Calculations with PBEsol (VASP) were used to establish which biaxial strain in the (100) plane brings the band gap of SnO2 (I4_1/amd) to 1.572 eV, with a tolerance of 0.040 eV. Only the settings -4.5, -3, -1.5 and 0 % were accessible in the calculations.

Starting at 0 %, the calculation yields 1.493 eV.

At the outermost setting the value already fell short of the target, which leaves settings on one side only. Of these, -1.5 % is run next, with a result of 1.672 eV. For the neighbouring settings -1.5 % and 0 %, the results lie on either side of 1.572 eV, yet neither is close enough. The search therefore ends without a match. The nearest result, 1.493 eV, belongs to 0 %, and a linear estimate puts the target at about -0.7 %.